At which biaxial strain in the (0001) plane does Fe3SiSn (R3m) reach a maximum atomic spin moment of 2.020 μB, within 0.006 μB? This is determined by calculations with PBE in VASP. Calculations are available only at -1, 0, +1 and +2 %.

Starting value: 1.978 μB at 0 %. This is too low. A single run does not show which direction raises the value, so a second run is made at +2 %. It gives 2.051 μB. The last two runs, joined by a straight line, give an estimate of +1.2 %. At +1 %, the nearest setting available, the result is 2.017 μB. The result matches 2.020 μB within the tolerance. The search ends after three runs.